The question is which biaxial strain in its plane gives WSeS (single layer) a minimum direct gap of 2.46 eV, with a tolerance of 0.03 eV. Runs with HSE06 in VASP 6.6.1 settle it. We take the crystal structures from relaxations carried out beforehand with PBEsol. The setting must come from the list -1.5, -0.75, 0, +0.75 and +1.5 %, as these are the only values at which a run is possible.

The first run, at +1.5 %, gives 2.10 eV. The search begins at one end of the available settings. The result lies below the target, which points the search inward. The run with 0 % follows and gives 2.34 eV. A straight line through the last two runs reaches the target at about −0.75 %. The nearest available setting is −0.75 %, and it gives 2.47 eV. This lies within the tolerance, and the search ends after three runs.

The table below collects the runs just described and keeps the order in which they were carried out.

| strain (%) | minimum direct gap (eV) |
|---|---|
| 1.5 | 2.10 |
| 0 | 2.34 |
| −0.75 | 2.47 |